**Finding a crystal with a specified longitudinal speed of sound among crystals that contain germanium**

A longitudinal speed of sound of 8.528 km/s, with a tolerance of 0.100 km/s, is to be found among 10 crystals that contain germanium. Each candidate is calculated separately with WC in SIESTA 5.4.2.

For each candidate, volume per atom is already known from earlier calculations and is listed here:

```
candidate,structure,volume per atom (Å³)
NaGe2,CdI2 type,23.8
GeSn,NiAs type,24.5
SiGe,P-6m2,21.7
GeSn,P3m1,29.3
GeSn,wurtzite,29.2
SiGe3,P-4m2,22.6
MgGeN2,R3m,12.3
Mg4SiGe,P4/mmm,21.6
GeO2,P3_121,13.3
MgGeN2,R-3m,9.7
```

Since earlier results for crystals that contain germanium show that a lower longitudinal speed of sound is mostly found together with a larger volume per atom, the candidates were chosen accordingly. Starting with SiGe3, a value of 5.543 km/s is found. As the result is below the target, MgGeN2 (R-3m) was chosen next for its smaller volume per atom (9.7 Å³). This gives 8.503 km/s. The search therefore stops here, since this is the crystal that was sought.